Finding the biaxial strain in the (001) plane that gives LaIrGe3 (I4mm) the wanted mean nearest-neighbour distance

We seek the biaxial strain in the (001) plane at which LaIrGe3 (I4mm) attains a mean nearest-neighbour distance of 2.6166 Å to within 0.0010 Å, determining it through PBEsol calculations in CP2K. Only the settings -1, 0, +1 and +2 % are accessible to the calculations, which restricts the comparison to these points.

At -1 %, the initial calculation yields 2.5889 Å. The result so far was too low, and since stretching a crystal usually moves its atoms apart, the next run used 0 %, which gave 2.5990 Å.

Drawing a straight line through the last two points suggests roughly +1.7 %, so the run is made at the nearest setting, +2 %, which yields 2.6170 Å. Since this meets the target of 2.6166 Å within the tolerance, the search ended here, having required three runs in all.

Taken together, these calculations are summarized below in the order in which they were made.

```
strain (%)  mean nearest-neighbour distance (Å)
-1                                       2.5889
0                                        2.5990
2                                        2.6170
```